Candidates are calculated one after another until one has a work function of 4.37 eV, within 0.07 eV. The pool holds 12 films with (10-10) faces. The method is PBEsol in GPAW 26.7.0.

Earlier calculations give the mean nearest-neighbour distance of each candidate. The table lists these values.

```
candidate,crystal structure,film,mean nearest-neighbour distance (Å)
In2BiTe3(10-10),–,"8 Å, In at the surface",2.99
Na3P(10-10),P6_3/mmc,17.1 Å,2.78
Re(10-10),hcp,11.9 Å,2.69
Zn3In2(10-10),–,"11 Å, In at the surface",2.59
TiTa2C3(10-10),P-3m1,10.8 Å,2.08
BaTaS3(10-10),P6_3/mmc,5.9 Å,2.60
Cs5Rb2Y7(10-10),–,"8 Å, Rb at the surface",3.49
Cu(10-10),hcp,8.7 Å,2.49
AlCd(10-10),R-3m,3.4 Å,2.72
Al5Mo(10-10),P6_322,12.7 Å,2.69
AlCu(10-10),R-3m,6.4 Å,2.49
Ta3Nb3Si2C4(10-10),–,"8 Å, Si at the surface",2.25
```

Among films with (10-10) faces, a larger mean nearest-neighbour distance mostly goes with a smaller work function. This rule comes from earlier results. It is used to pick the next candidate.

The search starts with In2BiTe3(10-10). The result is 4.18 eV. This is below the target. The next candidate should have a smaller mean nearest-neighbour distance. The choice is Na3P(10-10) (2.78 Å), which gives 3.03 eV. The result for Na3P(10-10) moved away from the target. This runs against the rule of thumb. So the mean nearest-neighbour distance is not all that counts. The search goes on. A result that is too low calls for a smaller mean nearest-neighbour distance. The candidate TiTa2C3(10-10) has 2.08 Å. It yields 4.36 eV. This result meets the target of 4.37 eV. The search ends with this crystal.